### Finding the thickness of a film with (111) faces that gives Cu (fcc) a wanted work function

The aim is to find the thickness of a film with (111) faces at which Cu (fcc) has a work function of 4.75 eV, to within 0.01 eV. Runs are made with PBE in Quantum ESPRESSO. Only the following settings can be run: 6.3, 8.4, 10.5 and 12.6 Å.

Starting at 8.4 Å, the value comes out as 4.79 eV. That is higher than wanted, but from one run the direction is unclear. A run at 10.5 Å gives 4.83 eV. The direction was wrong, so we turn around and run at 6.3 Å. The result is 4.75 eV. With this, the target 4.75 eV is met within the tolerance. The search is complete.